The aim is to find the pressure at which Ni6Cu2PdSn3 (P-3m1) has a change in volume per atom of -1.7 %, to within 0.1 %. Each trial setting is calculated with r2SCAN using the unnamed plane-wave code. Runs are available at 1.5, 3, 4.5 and 6 GPa and at no other settings.

A first calculation at 4.5 GPa returns -2.4 %. The result is lower than wanted. Which way to move is not yet known from one run, so the next calculation is at 6 GPa. It gives -3.2 %.

Drawing a straight line through the last two points puts the target near 3.2 GPa. We run the closest available setting, 3 GPa, and obtain -1.7 %. With this result inside the tolerance, we stop after three runs.